# A screen of crystals of space group R3m that contain oxygen by density

To find a crystal with a density of 2.1 g/cm³, within 0.2 g/cm³, candidates from a set of 15 crystals of space group R3m that contain oxygen are calculated one by one. The calculations use PET-OMAD-S in UPET 0.3.1. The following table shows the mean atomic mass of all candidates, known in advance.

| candidate | mean atomic mass (u) |
|---|---|
| InGaZnO4 | 44.85 |
| KBrO3 | 33.40 |
| CsBrO3 | 52.16 |
| NaMoSO | 41.75 |
| SrTiO3 | 36.70 |
| Ga2O3 | 37.49 |
| Ti3GeO8 | 28.69 |
| KCNO | 20.28 |
| ScZn3InO6 | 41.08 |
| GaCuO2 | 41.32 |
| BaTiO3 | 46.64 |
| ZnCdO2 | 52.45 |
| BaHfO2F2 | 64.30 |
| Ga3PO7 | 32.01 |
| ScZnInO4 | 41.31 |

Within crystals of space group R3m that contain oxygen, previous results show a link between the two properties: a higher mean atomic mass mostly means a higher density. The next candidate is chosen with this in mind.

The first candidate is ZnCdO2, and its density comes out as 6.3 g/cm³.

The last result is too high, so a crystal with a lower mean atomic mass is next: Ti3GeO8, whose mean atomic mass is 28.69 u. It gives 2.0 g/cm³.

With this result the search is complete. It took two runs in total.